At which pressure does the minimum direct gap of MgZn2O3 (P3m1) reach 1.32 eV, within 0.01 eV? Calculations with PBEsol in VASP answer this. Only the settings 0, 4, 8, 12 and 16 GPa are available for the runs, so the answer has to be one of these.

Starting at 0 GPa, we obtain 1.18 eV. Next comes 4 GPa, which gives 1.24 eV. It is chosen because the first run, made at the extreme setting, gave a value that was too low, so only settings on the opposite side are left to try. The linear estimate from the last two runs is about 9.3 GPa. The closest setting we can use is 8 GPa, and there the result is 1.28 eV. A straight line through the last two runs reaches the target at about 12.0 GPa. The nearest available setting is 12 GPa, which gives 1.33 eV. No more runs are needed, since this result is within the tolerance of the target.